### Tuning the band gap of Ga2AsP (P3m1) by means of the biaxial strain in the (0001) plane

The aim here is to find the biaxial strain in the (0001) plane at which Ga2AsP (P3m1) has a band gap of 0.98 eV, within 0.02 eV, using G0W0@PBE calculations in ABINIT 10.8.3. The geometries used here were obtained from an earlier relaxation with PBEsol. Only the settings 0, +0.8, +1.6 and +2.4 % are available for runs in this workflow.

The search begins with a run at 0 %. The result is 1.40 eV.

The first run used a setting at the end of the available range, and its result was too high. Only settings on one side therefore remain, and the next to try is +1.6 %, which gives 1.13 eV.

Drawing a straight line through the two most recent points suggests about +2.49 %. The closest setting that can be used is +2.4 %, yielding 0.99 eV.

That is within the tolerance of the target value, and no further runs are needed.

A complete list of the runs, in chronological order, is given below.

| strain (%) | band gap (eV) |
|---|---|
| 0 | 1.40 |
| 1.6 | 1.13 |
| 2.4 | 0.99 |